### Finding a crystal with a given effective hole mass among crystals of space group R-3 that contain oxygen

Which of 12 crystals of space group R-3 that contain oxygen has an effective hole mass of 4.3 mₑ, within 0.1 mₑ? We calculated the effective hole mass with mBJ in VASP, one candidate at a time. The crystal structures had been relaxed beforehand with PBEsol. Earlier calculations provide the band gap for all candidates. The table lists them.

| candidate | band gap (eV) |
|---|---|
| Li8ZrO6 | 6.14 |
| TeSO6 | 2.47 |
| SiSn3O8 | 2.62 |
| Na2WSnO6 | 3.73 |
| ScGaBi2O6 | 3.61 |
| Li8CeO6 | 2.63 |
| ZnCdC2O6 | 5.84 |
| LiBiO3 | 2.39 |
| Na2NbBiO6 | 1.75 |
| ScInBi2O6 | 3.66 |
| Li8HfO6 | 7.20 |
| SiGe3O8 | 3.23 |

The choice of candidates followed a trend from earlier results for crystals of space group R-3 that contain oxygen. In these, the effective hole mass mostly falls as the band gap rises.

The first candidate is SiGe3O8. Its effective hole mass is 1.5 mₑ. To raise the result, we chose Na2NbBiO6, whose band gap is smaller (1.75 eV). This gives 4.3 mₑ. This crystal meets the target of 4.3 mₑ, and the search ends.